# Selection of crystals of space group C2 by band gap

Calculations with r2SCAN in VASP 6.6.1 are used to search 12 crystals of space group C2 for a band gap of 3.4 eV, within 0.1 eV. One candidate is calculated at a time. All crystal structures had been relaxed with PBE before the present calculations were made.

The mean atomic masses of the candidates are known beforehand and are tabulated below.

```
candidate    mean atomic mass (u)
TaNbP2                         84
Li4NbSbO6                      28
ScInGe2O7                      38
Hf2Nb4C5                       72
Ta3Si5Ge                       84
In2CdTe2Se2                   108
Cs2BiAsO4                      77
Al4N3F3                        21
Sc3GaIn2N6                     43
ZrTa2Si4Ge2                    79
TaNbN2                         75
BiSbTe3                       143
```

Within crystals of space group C2, earlier results show a smaller band gap for most of those with a higher mean atomic mass. This serves as a guide in choosing among the candidates.

1. The first candidate is BiSbTe3, whose band gap comes out as 0.5 eV.
2. To raise the result, the next crystal has a lower mean atomic mass: TaNbN2, at 75 u. Its calculation gives 0.6 eV.
3. Since the result falls short of the target, the next candidate should have a lower mean atomic mass. This is Al4N3F3 (21 u), which gives 3.5 eV.

The crystal sought has thus been found after three runs.